Which of the crystals that contain aluminium has the wanted mean nearest-neighbour distance

The task is to find, among 13 crystals that contain aluminium, one with a mean nearest-neighbour distance of 2.50 Å, within 0.03 Å. Candidates are calculated one by one with LDA in VASP 6.6.1. The table lists the mean atomic mass of each candidate, which is already known:

```
candidate,mean atomic mass (u)
LuAlGa2S6 (R3),53.38
Al3Pt (P6_3/mmc),69.01
Al2SbP (P-4m2),51.67
YSc6AlN8 (Pm),31.11
Al2B2AsPN2 (Pmm2),26.19
TiTaAl2 (P4/mmm),70.70
Al2Cd (CdI2 type),55.46
Al4CoCu (I422),38.40
TaAlCo6 (P4/mmm),70.19
Al5Rh (I4/mcm),39.64
Sc7AlN8 (Cmmm),28.36
Al2Te3 (Cc),87.35
AlPbTe3 (P-31m),123.40
```

Earlier results for crystals that contain aluminium show that a higher mean atomic mass mostly goes with a larger mean nearest-neighbour distance. This guides the choice among these candidates.

1. We start with LuAlGa2S6, which gives 2.39 Å.
2. Too low. Next comes Al3Pt, whose mean atomic mass is higher at 69.01 u. Its result is 2.50 Å.

This crystal meets the target. No further candidates are needed.